Among 12 crystals that contain molybdenum, a crystal with a volume per atom of 15.013 Å³, within 0.200 Å³, is sought. Candidates are calculated one after the other with PBEsol in VASP.

The mean atomic mass of each candidate is already known and is listed below.

| candidate | mean atomic mass (u) |
|---|---|
| Ti4MoAs4C (P3m1) | 59.9 |
| Al2Mo3 (P4/mbm) | 68.4 |
| NbV2MoO8 (Cmmm) | 34.9 |
| Hf5MoC4 (P-3m1) | 103.6 |
| V2MoB6 (R-3m) | 29.2 |
| Ta2Mo (P-3m1) | 152.6 |
| NbMo2Si6 (C222) | 50.4 |
| Ag2Mo5 (Fmmm) | 99.4 |
| WMoO6 (P4/nmm) | 47.0 |
| La2TiMoN4 (P-6m2) | 59.7 |
| ZrMoCS (P-6m2) | 57.8 |
| CrW2MoC4 (Pmm2) | 70.5 |

Earlier results for crystals that contain molybdenum show that those with a higher mean atomic mass mostly have a larger volume per atom. This trend is used to guide the choice of candidates.

A first calculation was made for WMoO6, giving 13.945 Å³. The value is too low. The search moves to a higher mean atomic mass. For Ti4MoAs4C, with 59.9 u, the result is 14.935 Å³. The target of 15.013 Å³ is met by this crystal, so the search is ended here.